For Mg2SiSnN4 (I-4), which strain along [100] under uniaxial stress gives a volume per atom of 12.72 Å³ within 0.01 Å³? Calculations with PBE in CP2K answer this. Results can be obtained only for -0.75, 0, +0.75 and +1.5 %.

Start at 0 %. Result: 12.67 Å³. It is known that stretching a crystal usually gives it more volume. The value is too low, so +0.75 % is the next setting. It gives 12.70 Å³. The last two points, joined by a straight line, hit the target near +1.25 %. Next run: +1.5 %. Result: 12.73 Å³. The result is close enough to 12.72 Å³. The search ends here, after three runs.